Matching a set transverse speed of sound across crystals of space group P-6m2 that contain nitrogen

The question is which of 14 crystals of space group P-6m2 that contain nitrogen has a transverse speed of sound of 3.625 km/s, within 0.060 km/s. The transverse speed of sound is calculated for one candidate at a time with PET-MAD-S 1.6 in UPET 0.3.1. The following table lists each candidate with its mean atomic mass.

```
candidate   mean atomic mass (u)
TaNbVN3                    61.14
TiNbCN                     41.70
HfMoN2                     75.61
Zr3HfNb4N8                 58.49
HfMo3N4                    65.30
Hf2NbVN4                   69.61
ZrTaNb2N4                  64.25
ZrHfN2                     74.43
La2TiMoN4                  59.71
NbVCN                      42.47
HfWN2                      97.59
TaW2N3                     98.44
Zr2HfNbN4                  63.73
W2MoN3                     84.28
```

This search draws on earlier results for crystals of space group P-6m2 that contain nitrogen. In those, the transverse speed of sound was mostly lower when the mean atomic mass was higher. The next candidate is chosen accordingly. The search starts with TiNbCN. The result is 4.049 km/s. The value is too high. The search moves to a higher mean atomic mass. For Zr3HfNb4N8, with 58.49 u, the result is 4.521 km/s. The result for Zr3HfNb4N8 moved away from the target. This runs against the rule of thumb. So the mean atomic mass is not all that counts. The search goes on. W2MoN3 follows, chosen for its higher mean atomic mass of 84.28 u. Result: 2.956 km/s. The last two results, joined by a straight line, suggest a mean atomic mass of about 73.26 u. Among those left, ZrHfN2 (74.43 u) is closest, and it gives 4.056 km/s. The linear estimate from the last two results is a mean atomic mass of roughly 78.29 u. HfMoN2, with 75.61 u, is the closest of those left, and its result is 3.653 km/s. This result meets the target of 3.625 km/s. The search ends with this crystal.